Finding a crystal with a chosen surface energy among films that contain indium

Among 15 films that contain indium, we want one whose surface energy comes to 0.37 J/m², within 0.04 J/m². The calculations use PET-MAD-S 1.6 in UPET, one candidate at a time.

Each candidate's mean nearest-neighbour distance is known from earlier calculations, as shown in this table:

| candidate | crystal structure | film | mean nearest-neighbour distance (Å) |
|---|---|---|---|
| In5SbAs3P(11-20) | R3m | 4.3 Å | 2.590 |
| InAu2Sb(100) | P2_1/m | 11.2 Å | 2.792 |
| Al2In3Sb3As2(100) | Imm2 | 6.7 Å | 2.633 |
| ZnAlInO4(11-20) | R3m | 6.6 Å | 1.896 |
| ScZnInO4(11-20) | R3m | 8.5 Å | 1.992 |
| AlGa2InP4(010) | Cm | 5.9 Å | 2.351 |
| Ga4InP5(010) | Cm | 3.9 Å | 2.313 |
| Sc2In(10-10) | P6_3/mmc | 17.3 Å | 2.969 |
| Al2Ga2InSb5(11-20) | R3m | 4.4 Å | 2.634 |
| GaInN2(11-20) | P3m1 | 10.0 Å | 1.959 |
| InSb(10-10) | wurtzite | 8.1 Å | 2.790 |
| GaInP2(11-20) | R3m | 8.0 Å | 2.385 |
| YScInN3(110) | I4mm | 4.7 Å | 2.225 |
| In2Bi(11-20) | P-6m2 | 8.1 Å | 3.203 |
| In5As3P2(11-20) | R3m | 4.3 Å | 2.539 |

We can use a trend seen in earlier results for films that contain indium. Those with a larger mean nearest-neighbour distance mostly have a lower surface energy, which tells us where to look.

We begin with AlGa2InP4(010), and the result is 0.81 J/m². That is too high, so next we try a crystal with a larger mean nearest-neighbour distance: InAu2Sb(100), whose mean nearest-neighbour distance is 2.792 Å. It gives 0.38 J/m². This crystal meets the target of 0.37 J/m², so no more candidates need to be checked. In total the search took two runs.